Question: at which pressure does the band gap of K2TeOF4 (Cmcm) reach 4.7 eV, within 0.1 eV? Calculations with r2SCAN in VASP answer it. Runs are possible only at 0, 5, 10 and 20 GPa.

At 5 GPa, the first result is 5.2 eV. The value is too high. To learn which way it moves, we run at 20 GPa as well and obtain 4.7 eV. The result is close enough to the target of 4.7 eV. The search stops here.